We are looking for a mean nearest-neighbour distance of 2.17 Å, within 0.03 Å, among 13 crystals of space group P6_3/mmc. The mean nearest-neighbour distance is calculated for one crystal at a time, with optB88-vdW in VASP. For every candidate the mean atomic mass is already known. Here it is:

\begin{tabular}{lr}
\hline
candidate & mean atomic mass (u) \\
\hline
TaIr3 & 189 \\
LaN & 76 \\
Si & 28 \\
Ti3Ga & 53 \\
BaAuBi & 181 \\
CrMoN2 & 44 \\
TaPd3 & 125 \\
LiB & 9 \\
Ge & 73 \\
PdPtSi & 110 \\
TaNi3 & 89 \\
YAlO3 & 33 \\
MgB & 18 \\
\hline
\end{tabular}

Among crystals of space group P6_3/mmc, a higher mean atomic mass has mostly gone with a larger mean nearest-neighbour distance in earlier results, which tells us where to look.

As a first try we take LaN. The calculated mean nearest-neighbour distance is 2.48 Å. Since the result exceeds the target, the next candidate has a lower mean atomic mass. This is Si (28 u), which gives 2.36 Å. Too high a result points to a lower mean atomic mass, and LiB, at 9 u, is calculated next, yielding 1.93 Å. Using a linear estimate through the last two points, we aim for a mean atomic mass of about 20 u. That leads us to MgB, with 18 u, and the result is 2.07 Å. At this point the exercise has a clear outcome. Following the rule, the wanted crystal should have a mean atomic mass from 18 u to 28 u, but no untried candidate lies in that interval. Of the crystals we did compute, MgB came nearest, with 2.07 Å. In all, the search took four runs.